Finding the right biaxial strain in the (001) plane for a target volume per atom in GaN (zinc blende)

My question here is simple: what biaxial strain in the (001) plane brings the volume per atom of GaN (zinc blende) to 11.61 Å³, give or take 0.02 Å³? To find out, I ran PBEsol calculations in the unnamed code. The settings available to me were limited to 0, +1, +2 and +3 %.

The first calculation, at +1 %, comes out at 11.48 Å³.

So far the value was too low. It is well established that stretching a crystal usually gives it more volume, so the next setting to try was +3 %, and it gave 11.66 Å³.

Drawing a straight line through the last two results, I expect the target near +2.4 %. I ran the closest available setting, +2 %, and got 11.57 Å³.

In the end no setting did the job. +2 % and +3 % are neighbours in the range, and the target of 11.61 Å³ lies between their results, but neither lands within the tolerance. The closer of the two is +2 %, with 11.57 Å³. A straight line between them would reach the target at about +2.4 %.